We look for a crystal with a formation energy of -2.92 eV/atom, allowing 0.10 eV/atom, among 17 crystals of four elements. One candidate at a time is calculated with PBEsol in VASP.

The following table gives the known mean atomic mass of every candidate.

```
candidate    structure  mean atomic mass (u)
Ni3Pt2RuSi6       P4mm                  69.7
Ti2NbVO8            P1                  30.6
MgZn2Hg2Te5      I-4m2                 119.4
ReWMoO9           P3m1                  50.8
Na2BiSbO6           R3                  47.3
HfTa2MoC4          R3m                  85.5
ScGa2BN4            Pm                  31.4
Al3CoCuPt         P4mm                  66.4
In3SbTe3Se3         Cm                 108.6
CrAlMoC         P6_3mc                  46.7
Ta2NbCo12W      I4/mmm                  84.1
LaNbCoAu          Amm2                 121.9
Cs2OsBr3Cl3       Fmm2                  89.1
ScTaGe2O6         Amm2                  46.7
Li2Ga2TeSe3         C2                  64.7
Ti3Ga2Pt3B        Amm2                  97.7
CaY2FeO6           R-3                  37.0
```

Earlier data on crystals of four elements show a tendency that helps here. Those with a higher mean atomic mass mostly also have a higher formation energy, and the next candidate is chosen accordingly.

First calculated is Ta2NbCo12W, and the result is -0.22 eV/atom.

That is too high, so the next candidate has a lower mean atomic mass: Ti2NbVO8, with 30.6 u. It gives -2.86 eV/atom.

This crystal is the one that was looked for, so the search ends here.